Finding the share of Te replaced by S that gives CdHgTeSe (Pmm2) a chosen lattice parameter c

This section asks what share of Te replaced by S brings the lattice parameter c of CdHgTeSe (Pmm2) to 6.260 Å. A tolerance of 0.010 Å applies, and the calculations use MACE-MPA-0+D3(BJ) in MACE 0.3.16. Calculations are available only at 0, 25, 50, 75 and 100 %.

A first run at 100 % gives 6.050 Å. The first run used an extreme setting, and its value was too low. Only settings on one side therefore remain. The next run uses 50 %. It gives 6.163 Å. Drawing a straight line through the two latest points places the target near 7 %. The run is made at 0 %, the nearest available setting, and gives 6.328 Å. A straight line through the last two runs reaches the target at about 21 %. The nearest available setting is 25 %, which gives 6.256 Å. The target of 6.260 Å is thus met within the tolerance. The search ends after four runs.